For SnPb2Te2Se (Cm), the biaxial strain in the (100) plane is adjusted until the calculated volume per atom lies within 0.03 Å³ of 30.73 Å³. All runs use PBEsol in VASP 6.6.1. Calculations are available only at the following settings: -2.25, -1.5, -0.75 and 0 %.

The search begins at -2.25 %, where the value obtained is 30.32 Å³.

Present result: too low. Relevant relation: stretching a crystal usually gives it more volume. Next setting: -0.75 %. Result at -0.75 %: 30.73 Å³.

The result lies within the tolerance, so the search ends here.